Which of 14 crystals that contain ruthenium has a volume per atom of 11.025 Å³, within 0.200 Å³? I calculate the volume per atom with GFN1-xTB in tblite, one candidate at a time. The table below lists the mean atomic mass of each candidate, which is already known.

```
candidate	mean atomic mass (u)
RhRu11 (Pmm2)	101.22
NiRu11 (Pmm2)	97.54
CoRu7 (P4/mmm)	95.80
TiRu3O8 (P2/m)	39.92
IrRu6 (P-3m1)	114.09
NbRu3O8 (Cmmm)	43.68
Ru2O3 (C2/c)	50.03
IrRu3O8 (C2/m)	51.95
TiRu3O8 (Immm)	39.92
Ru9Mo (P-6m2)	100.56
RuO2 (Pa-3)	44.36
NbRu11 (R32)	100.39
PtRu11 (Pmm2)	108.90
Ru11W (R32)	107.97
```

Earlier results for crystals that contain ruthenium show that those with a higher mean atomic mass mostly have a larger volume per atom. I use this to choose the next candidate.

I start with NbRu3O8, which gives 10.689 Å³.

That is too low, so I take a crystal with a higher mean atomic mass next: Ru2O3, whose mean atomic mass is 50.03 u. It gives 11.089 Å³.

That matches the target of 11.025 Å³ within the tolerance, and I stop after two runs.